Which of these 13 crystals of space group Imm2 reaches a maximum zone-centre phonon frequency without LO shift of 881.90 cm⁻¹, to within 10.00 cm⁻¹? Candidates were calculated one by one, PBE in CP2K 2026.2. For guidance, the known mean atomic mass of every candidate is listed below.

```json
[
  {"candidate": "Al3Sb2As", "mean atomic mass (u)": 66.6},
  {"candidate": "AlB2Sb3", "mean atomic mass (u)": 69.0},
  {"candidate": "SiC", "mean atomic mass (u)": 20.0},
  {"candidate": "Ge3Sn3Pb4", "mean atomic mass (u)": 140.3},
  {"candidate": "La2AlPtSn2", "mean atomic mass (u)": 122.9},
  {"candidate": "AlGaInP3", "mean atomic mass (u)": 50.7},
  {"candidate": "Ge9Pb", "mean atomic mass (u)": 86.1},
  {"candidate": "La2AlPtGe2", "mean atomic mass (u)": 107.5},
  {"candidate": "TaNbN2", "mean atomic mass (u)": 75.5},
  {"candidate": "Ga3As2P", "mean atomic mass (u)": 65.0},
  {"candidate": "La2AlPtPb2", "mean atomic mass (u)": 152.4},
  {"candidate": "TaNbP2", "mean atomic mass (u)": 84.0},
  {"candidate": "AlGa2As2P", "mean atomic mass (u)": 57.9}
]
```

Earlier results for crystals of space group Imm2 show that those with a higher mean atomic mass mostly have a lower maximum zone-centre phonon frequency without LO shift. That guides the choice here.

First candidate: TaNbP2, with a maximum zone-centre phonon frequency without LO shift of 392.04 cm⁻¹.

Too low. Moving to a lower mean atomic mass, I ran SiC (mean atomic mass 20.0 u) and got 880.45 cm⁻¹.

That is close enough to 881.90 cm⁻¹ to be within the tolerance, so this crystal is the one sought.